The goal is a lattice parameter a of 4.23 Å for SiSn (Pmma), within 0.01 Å, by adjusting the share of Si replaced by Ga. The runs below were done with PBE in CP2K. Only the following settings can be run: 0, 6.25, 12.5 and 25 %.

The first run, at 25 %, gives 4.05 Å. At an end of the range, the first value was too low. There is nothing further out to try, so the search steps inward to 12.5 %, where the value is 4.10 Å. That moved in the right direction but not far enough. Going further, to 6.25 %, gives 4.17 Å. Drawing a straight line through the last two points puts the target near 0.9 %. I used 0 %, the closest available setting, and got 4.23 Å. This result is close enough to 4.23 Å, and the search ends after four runs.